Calculations with r2SCAN+D3(BJ), run in the unnamed plane-wave code, are made one candidate at a time to find which of 9 point defects in crystals that contain boron reaches a substitution energy of 2.03 eV, within 0.10 eV.

For each candidate, the change in volume per atom is already available from earlier calculations.

| candidate | crystal structure | defect | change in volume (%) |
|---|---|---|---|
| AgBC4N4 | P-43m | P-doped, cell of 40 atoms | -2.471 |
| AlMoB | Cmcm | Cl-doped, cell of 30 atoms | 5.091 |
| ThB2C | R-3m | N-doped, cell of 24 atoms | -1.262 |
| SiB3 | Imma | Bi-doped, cell of 64 atoms | 2.235 |
| TiNbB2 | Amm2 | Ta-doped, cell of 28 atoms | 0.460 |
| Ru2B3 | P6_3/mmc | Ga-doped, cell of 40 atoms | 2.684 |
| InB2N3 | P3m1 | Ge-doped, cell of 48 atoms | -1.536 |
| GaB5As6 | Cm | Se-doped, cell of 36 atoms | 0.365 |
| Al3B2AsP4 | R3m | Si-doped, cell of 40 atoms | -0.185 |

Within point defects in crystals that contain boron, those with a larger change in volume per atom have mostly shown a higher substitution energy in earlier results, and this guides the search.

The first candidate is N-doped ThB2C, and its substitution energy comes out as 1.84 eV.

Too low. A larger change in volume per atom should help, so Si-doped Al3B2AsP4 (-0.185 %) comes next and yields 0.97 eV.

Against expectation, Si-doped Al3B2AsP4 gives a value further from the target, so the change in volume per atom is only part of the picture. The search continues. To bring the value up, the search moves to a larger change in volume per atom. With 0.460 %, Ta-doped TiNbB2 is chosen, and it gives -0.06 eV.

Contrary to the rule of thumb, Ta-doped TiNbB2 took the value further from the target. The change in volume per atom is clearly not all that counts, and the search continues. Since the value is too low, we turn to Ga-doped Ru2B3, with a larger change in volume per atom of 2.684 %. The result is 2.09 eV.

This is the crystal that was sought, and no further candidates need to be checked.